### Looking through bismuth-doped crystals for a given change in volume per atom

The goal is a change in volume per atom of 1.653 %, with a tolerance of 0.200 %, among 11 bismuth-doped crystals. We work through them one by one with r2SCAN calculations in the unnamed code.

Each candidate's distance to the site's neighbours is already known from earlier calculations, and the table shows them.

```
candidate,crystal structure,defect,mean distance to neighbours (Å)
Zr4HfN4,I4/m,"Bi-doped, cell of 36 atoms",2.48
Cu,fcc,"Bi-doped, cell of 27 atoms",2.67
In,I4/mmm,"Bi-doped, cell of 32 atoms",3.40
AlNi,CsCl type,"Bi-doped, cell of 32 atoms",2.74
FeCo,CsCl type,"Bi-doped, cell of 32 atoms",2.59
Si5Ge6Pb,P3m1,"Bi-doped, cell of 36 atoms",2.84
WSi2,I4/mmm,"Bi-doped, cell of 48 atoms",2.74
Ni3Si,Cu3Au type,"Bi-doped, cell of 32 atoms",2.59
Au5Sn,R32,"Bi-doped, cell of 24 atoms",3.04
VSiC2,P3m1,"Bi-doped, cell of 48 atoms",2.31
W,bcc,"Bi-doped, cell of 32 atoms",2.84
```

The choice is guided by earlier results for bismuth-doped crystals, in which a larger distance to the site's neighbours mostly came with a smaller change in volume per atom.

1. So we try Bi-doped WSi2 first, and the change in volume per atom is 2.128 %.
2. Too high. We go to a larger distance to the site's neighbours and take Bi-doped Si5Ge6Pb, whose distance to the site's neighbours is 2.84 Å. That gives 1.907 %.
3. The linear estimate says a distance to the site's neighbours of about 2.95 Å. The best match left is Bi-doped Au5Sn, with 3.04 Å, and it comes out at 1.477 %.

That meets the target of 1.653 % within the tolerance, so this crystal is the answer. The search took three runs.